Here's a search for the strain along [1-100] under uniaxial stress at which CsMnCl3 (R-3m) has a uniaxial stress of 0.431 GPa (tolerance 0.090 GPa). All runs are PBEsol, done in VASP 6.6.1. We can only run at -3, -1.5, +1.5 and +3 %, which means the closest match among those is the best we can report.

At +3 %, the first calculation comes out at 0.837 GPa. The current value is too high, and more stretching needs more tensile stress. That makes +1.5 % the sensible next step. It gave 0.442 GPa. Good enough, as it's inside the tolerance, and the search ends there.